## Formation energy among crystals that contain niobium

The question addressed here is which of 9 crystals that contain niobium has a formation energy of −3.1667 eV/atom, within 0.1000 eV/atom. The formation energy is calculated for one candidate at a time with r2SCAN in VASP. Earlier calculations provide the mean nearest-neighbour distance of each candidate, as listed in the following table.

\begin{tabular}{lrr}
\hline
candidate & structure & mean nearest-neighbour distance (Å) \\
\hline
TaNbMo6 & P4/mmm & 2.76 \\
NbRhSi & half-Heusler & 2.54 \\
Ti2TaNbO8 & C222 & 1.99 \\
Ti3NbSi8 & Amm2 & 2.49 \\
Nb3Al2W3 & R32 & 2.61 \\
KBaTiNbO6 & F-43m & 2.16 \\
YNb & WC type & 3.22 \\
TiTaNb2Re4 & P2/m & 2.71 \\
NbCrN2 & P4/mmm & 2.15 \\
\hline
\end{tabular}

Earlier results for crystals that contain niobium show that those with a larger mean nearest-neighbour distance mostly have a higher formation energy, and this tendency guides the choice of candidates.

1. The initial candidate, TaNbMo6, gives a value of −0.1080 eV/atom.
2. As the result is too high, Ti2TaNbO8 is chosen next, its mean nearest-neighbour distance of 1.99 Å being smaller. It produces −3.1003 eV/atom.

Ti2TaNbO8 meets the target with a value of −3.1003 eV/atom. The search required two runs.